The minimum direct gap of Si3GeO8 (P3) should come to 4.45 eV, within 0.01 eV. I search over the biaxial strain in the (10-10) plane, with PBE in Quantum ESPRESSO. I have no settings other than -1, 0, +1 and +2 % to work with.

Starting point 0 %. Result: 4.43 eV. The value is too low, and one run gives no direction. Second run at -1 %: 4.49 eV. There is no setting to report. The target sits between the results for the adjacent settings -1 % and 0 %, and neither is close enough. Of the two, 0 % is closer (4.43 eV). On a straight line between them, 4.45 eV corresponds to about -0.3 %.